### Matching a set volume per atom within crystals of space group P6/mmm

The search covers 10 crystals of space group P6/mmm and seeks a volume per atom of 28.69 Å³, within 0.70 Å³, using r2SCAN in VASP for one candidate after another. The following table lists the mean atomic mass of each candidate, which is already known.

\begin{tabular}{lr}
\hline
candidate & mean atomic mass (u) \\
\hline
Ba2PtGe3 & 114.61 \\
La2O3 & 65.16 \\
LuYRu6C4 & 76.53 \\
In2Bi & 146.21 \\
Ca2PtGe3 & 82.19 \\
AgPt3B & 140.78 \\
BaGaAu4 & 165.82 \\
YNi4B & 55.75 \\
NaCu2 & 50.03 \\
HfB2 & 66.70 \\
\hline
\end{tabular}

The search relies on a trend from earlier results for crystals of space group P6/mmm: where the mean atomic mass is higher, the volume per atom is mostly larger as well.

The first candidate is YNi4B. Its volume per atom is 12.17 Å³.

That is too low, so the next candidate has a higher mean atomic mass: Ba2PtGe3, with a mean atomic mass of 114.61 u. It gives 40.97 Å³.

A straight line through the last two results reaches the target at a mean atomic mass near 89.51 u. Nearest among those left is Ca2PtGe3 (82.19 u), with a result of 28.36 Å³.

This crystal is the one the search looks for, so the search stops here.